To find out which share of Se replaced by Te brought the longitudinal speed of sound of CaSe (rock salt) to 5.04 km/s (within 0.05 km/s), I did a series of calculations in Quantum ESPRESSO with PBEsol. I was limited to runs at 0, 25, 50, 75 and 100 %, so no intermediate settings were tried.

Starting at 50 %, I got 4.48 km/s. This was too low. With only one result I could not tell which way to move, so the second run was at 25 %, giving 4.73 km/s. Still not far enough, though the direction was right, so I continued to 0 %. That gave 5.02 km/s. With that run inside the tolerance, the search was complete after three runs.